The question was which of 13 crystals that contain sodium had a band gap of 2.7 eV, within 0.3 eV. We calculated the band gap one candidate at a time, with HSE06 in VASP. Before these calculations, the structures were relaxed with PBEsol. Each candidate came with a known mean atomic mass, shown below.

```
candidate	mean atomic mass (u)
NaSbF6 (Fm-3m)	32.3
NaAlAgBS4 (I-4)	37.1
NaPF6 (Fm-3m)	21.0
NaLiLa2Sn4O12 (Pm)	48.7
NaYSe2 (R-3m)	67.5
NaAlBrN (R3m)	36.0
NaMgCuTe2 (P-4m2)	73.2
Na4SiO4 (P-1)	20.4
NaSr2AsCl2 (P-6m2)	57.3
NaNbS3 (R3c)	42.4
NaTaSe3 (R3c)	88.2
NaF (rock salt)	21.0
Na2CdSnSe4 (C2/m)	74.1
```

The choice followed earlier results for crystals that contain sodium. In these, the band gap was mostly smaller where the mean atomic mass was higher. NaMgCuTe2 was calculated first. The band gap was 2.1 eV. This was too low. We picked NaYSe2, with a lower mean atomic mass of 67.5 u. The result was 2.7 eV. The target was met by NaYSe2, at 2.7 eV. That took two runs in all.